### A search over the biaxial strain in the (0001) plane for a chosen band gap of Al2Se3 (R3)

Using PBE0@PBE in GPAW, we seek the biaxial strain in the (0001) plane for which the band gap of Al2Se3 (R3) comes to 2.605 eV, allowing a tolerance of 0.010 eV. The crystal structures used here had been relaxed beforehand with a different method, r2SCAN. Runs were possible at 0, +0.75, +1.5 and +2.25 % and at no other settings, which limits the question to these points.

The search opens with a run at 0 %, which gives 2.690 eV. With the first run at a limit of the range and its value too high, the search could move in one direction only. It turned next to +0.75 %, and the result was 2.599 eV. That is close enough to the target of 2.605 eV, and the search is complete after two runs. By interpolation between the runs, the setting for exactly 2.605 eV is about +0.701 %.